Calculations with MACE-MPA-0+D3(BJ) in MACE are used to establish the biaxial strain in the (0001) plane that gives Sb2TeSeS (R3m) a mean nearest-neighbour distance of 2.8607 Å, to within 0.0008 Å. Only the settings -0.75, 0, +0.75 and +1.5 % can be used for runs.

The initial run is carried out at 0 % and gives 2.8561 Å. The current value being too low, the next setting is taken on the side indicated by the fact that stretching a crystal usually moves its atoms apart. At +1.5 %, 2.8663 Å is found. A straight line through the last two runs reaches the target at about +0.68 %. The nearest available setting, +0.75 %, gives 2.8611 Å. The target of 2.8607 Å is thus reached within the tolerance, and the search ends here.